Here we search for the strain along [100] under uniaxial stress at which the volume per atom of Rb2PtS2 (Immm) equals 27.128 Å³ to within 0.030 Å³, using PBE in VASP 6.6.1. The settings we can compute are limited to -3.6, -2.4, -1.2 and 0 %.

At 0 %, the first run gives 27.226 Å³.

So far the result is too high. We know that stretching a crystal usually gives it more volume, and that points the search toward −1.2 %. The run with −1.2 % gave 27.074 Å³.

The search ends without a match. Results for −1.2 % and 0 %, two neighbouring settings, fall on either side of 27.128 Å³, and neither is close enough. The nearest is −1.2 %, which gave 27.074 Å³. Interpolating linearly between them gives about −0.8 % for the target.